## Identification of a crystal with a specified minimum direct gap among crystals of space group P-3m1 that contain iodine

Calculations with r2SCAN in VASP were run one candidate at a time to find which of 8 crystals of space group P-3m1 that contain iodine gives a minimum direct gap of 2.967 eV within 0.030 eV.

From earlier calculations, the volume per atom was available for every candidate:

| candidate | volume per atom (Å³) |
|---|---|
| Li6I3N | 19.9 |
| KTlI2 | 44.5 |
| K2AgI3 | 38.2 |
| Rb2AgI3 | 41.5 |
| Na2AgI3 | 31.8 |
| Sc3C2I | 17.1 |
| CsRbI2 | 54.8 |
| KAgI2 | 35.5 |

Previous results for crystals of space group P-3m1 that contain iodine had shown that a larger volume per atom was mostly accompanied by a larger minimum direct gap, and the next pick was based on this.

Run one was done for CsRbI2 and gave 4.380 eV.

To bring the value down, a smaller volume per atom was needed. KAgI2, at 35.5 Å³, was calculated and returned 2.949 eV.

The result met the target of 2.967 eV within the tolerance, so this was the crystal being sought.